At which share of Ca replaced by Cd does the volume per atom of CaF2 (fluorite) reach 13.317 Å³, within 0.020 Å³? We answer this with r2SCAN calculations in the unnamed code. We can run the calculation at 0, 25, 50, 75 and 100 %, but not at any other setting.

The first run, at 75 %, gives 13.138 Å³. Too low, but a single run does not tell us the direction. At 100 % the result is 13.038 Å³. A linear estimate from the last two runs puts the target near 30 %. We run at 25 %, the closest available setting, and obtain 13.325 Å³. The result is close enough to 13.317 Å³, and no further runs are needed.